Which biaxial strain in the (110) plane gives Ba2LuCu3O6 (P4/mmm) an in-plane stress of -2.21 GPa? The tolerance is 0.40 GPa. Runs with r2SCAN in the unnamed code settle this. The permitted settings are -2, -1, +1 and +2 %. Runs at other settings are not possible.

The first run, at +1 %, gives 1.86 GPa.
The value so far is too high. It is known that more stretching needs more tensile stress. The next setting is chosen on the side this points to. That setting is -1 %. It gives -2.07 GPa.
The result matches the target of -2.21 GPa within the tolerance. The search stops after two runs.